# ZrHf2TiO8 (Pmm2): finding the biaxial strain in the (001) plane that gives the wanted band gap

To find the biaxial strain in the (001) plane at which the band gap of ZrHf2TiO8 (Pmm2) comes to 3.30 eV, give or take 0.01 eV, I did a series of PBE runs in Quantum ESPRESSO 7.5. Runs are possible at -2, -1, 0, +1 and +2 % and at no other settings.

I started at −2 %, which gives 3.53 eV. Since the starting setting was already an extreme one and the result was too high, I could only move in one direction. The next run, with 0 %, gives 3.41 eV. From a linear estimate over the last two runs, the target should be near +1.8 %. The nearest setting I can use is +2 %: 3.30 eV. The target of 3.30 eV is met within the tolerance, and the search stops.